Among 12 crystals of space group I-4, one with a band gap of 1.73 eV is wanted, to within 0.10 eV. The band gap is obtained for each candidate in turn with LDA, using Quantum ESPRESSO 7.5.

Previous calculations give the mean nearest-neighbour distance for each of the candidates. These values are set out in the table that follows.

```
candidate   mean nearest-neighbour distance (Å)
GaInCdTe4                                2.6634
Zr2SiGeO8                                1.7767
Ga2CdS4                                  2.2990
Ga2CdSe4                                 2.4296
AlCu2BSe4                                2.1774
LiAgB2S4                                 2.0467
In2CdTe4                                 2.7816
BPO4                                     1.4676
BaSrMo2O8                                1.9069
AlInAg2Te4                               2.6629
AlGaHgS4                                 2.2923
In2CdSe4                                 2.5837
```

Previous work on crystals of space group I-4 shows that a larger mean nearest-neighbour distance usually goes with a smaller band gap. Within crystals of space group I-4, this serves as a guide when choosing which candidate to calculate.

1. First, Zr2SiGeO8 is calculated, giving a band gap of 4.15 eV.
2. The value is too high. A crystal with a larger mean nearest-neighbour distance is taken next, AlGaHgS4 (2.2923 Å), and gives 1.74 eV.

This is the crystal sought, as its value is close enough to 1.73 eV.